## Searching sheets that contain selenium for a wanted electron affinity

Which of these 11 sheets that contain selenium has an electron affinity of 3.5 eV, within 0.1 eV? I answered this with PBEsol+D3(BJ) calculations in GPAW, one candidate after another. The crystal structures were relaxed beforehand with PBE+D3(BJ), not with the method used here. Below is the band gap of each candidate, taken from earlier calculations.

| candidate | form | band gap (eV) |
|---|---|---|
| Sb4Se3S3 | 2 layers | 0.29 |
| InSe | turned 180°, Se over Se | 1.16 |
| GeAsSe | single layer | 1.91 |
| Bi2Sb4Te3Se6 | 2 layers | 0.50 |
| SnSe2 | 2 layers | 0.59 |
| Bi2TeSe2 | single layer | 1.13 |
| Bi2Se2S | turned 180°, Se over Bi | 0.58 |
| Sb2Te2Se | 3 layers | 0.22 |
| GeSn2Se6 | 2 layers | 0.18 |
| GaInSe2 | 4 layers | 0.60 |
| BiSbSe3 | 2 layers | 0.36 |

The choice is guided by earlier results for sheets that contain selenium, where a larger band gap has mostly come with a smaller electron affinity.

The first candidate is BiSbSe3, and its electron affinity comes out as 4.9 eV.

That is too high, so I take a crystal with a larger band gap: GeAsSe, with 1.91 eV. It gives 3.5 eV.

That matches the target of 3.5 eV, so the search ends here after two runs.